# Mean nearest-neighbour distance across crystals that contain germanium: a targeted search

This experiment searches 13 crystals that contain germanium for a mean nearest-neighbour distance of 2.3174 Å, with a tolerance of 0.0400 Å. The mean nearest-neighbour distance of each candidate is obtained separately with PBE+D3 in CP2K. The candidates with their known mean atomic mass are as follows.

```
candidate  structure  mean atomic mass (u)
GeSiC2           R3m                  31.2
GeSe2       P4_2/nmc                  76.9
BaGeSO2       P4/mmm                  54.8
MgGeO3          Pnma                  29.0
GeSnPb5C5         Cm                 107.3
Si3GeC2           Cm                  30.2
Ca2InGe         Fmmm                  66.9
SiGe            R-3m                  50.4
GeSnSe4        P-3m1                  84.5
In2CdGeO6         R3                  51.1
BaSiGe           R3m                  79.3
Sr6GeSnO2       Pmma                  74.9
ZnGeO3           R3c                  37.2
```

Earlier work on crystals that contain germanium shows that a higher mean atomic mass is mostly found together with a larger mean nearest-neighbour distance, and this is used to direct the search.

First to be calculated is BaSiGe, with 2.8263 Å. This is too high, so a crystal with a lower mean atomic mass is taken next: In2CdGeO6, with 51.1 u. It gives 2.0181 Å. Estimate (straight line through the last two results): mean atomic mass about 61.5 u. Nearest remaining: Ca2InGe (66.9 u). Result: 3.0568 Å. The last two results, taken on a straight line, point to a mean atomic mass of about 55.7 u. The next candidate is therefore BaGeSO2 (54.8 u), giving 2.3177 Å. The crystal sought has thus been found, and the search is complete.